Calculations with r2SCAN in the unnamed code were used to find the share of N replaced by C that brought the lattice parameter c of TiNb3N4 (Imm2) to 5.0914 Å, within 0.0020 Å. We could run the calculations at 0, 5, 12.5 and 25 %, and at no other settings.

Started at 12.5 %. Result: 5.1144 Å.

Since the value was too high and one run gave no direction, the next run was placed at 0 %. Result: 5.0910 Å.

The result lay within the tolerance, so the search stopped there.

Between the runs, interpolation gave about 0.21 % as the setting for exactly 5.0914 Å.